# Selecting from crystals of space group P3m1 that contain germanium by elastic constant C33

Target: an elastic constant C33 of 304.2 GPa within 9.0 GPa, among 13 crystals of space group P3m1 that contain germanium. Each candidate is calculated in turn with MACE-MPA-0 in MACE.

From previous calculations, the candidates have the following volumes per atom:

| candidate | volume per atom (Å³) |
|---|---|
| Ni6Ru2Si3Ge | 11.8 |
| Si2GeC3 | 11.1 |
| Ni5Ru2Si2Ge2 | 12.9 |
| CoNi3PtGe | 12.3 |
| Mg4HfGeO8 | 11.9 |
| Si6Ge5Sn | 22.7 |
| HfSi3Ge2C2 | 15.1 |
| Ni3PtRu3Ge4 | 14.2 |
| MnFe2PtGe2 | 13.6 |
| Ni7Si2Ge2 | 12.1 |
| Sr3GeSe | 36.0 |
| Ni4Pt3SiGe3 | 14.5 |
| TiNb2GeC4 | 13.1 |

In earlier results for crystals of space group P3m1 that contain germanium, volumes per atom and elastic constants C33 mostly move in opposite directions: a larger volume per atom usually means a lower elastic constant C33. This guides the choice. The first candidate, Si6Ge5Sn, gives 151.3 GPa. Since the result falls short, the next pick has a smaller volume per atom: MnFe2PtGe2 at 13.6 Å³, yielding 80.8 GPa. Against the rule of thumb, the result for MnFe2PtGe2 moved away from the target. Volume per atom alone does not decide it. Search continues. Since the target is undershot, the next candidate is Si2GeC3, whose volume per atom is smaller at 11.1 Å³, and it returns 455.6 GPa. A straight line through the last two results gives a volume per atom of about 12.1 Å³. The nearest candidate left, Ni7Si2Ge2 with 12.1 Å³, gives 243.7 GPa. Since the target is undershot, the next candidate is Ni6Ru2Si3Ge, whose volume per atom is smaller at 11.8 Å³, and it returns 301.4 GPa. This crystal is the one looked for, and the search ends here.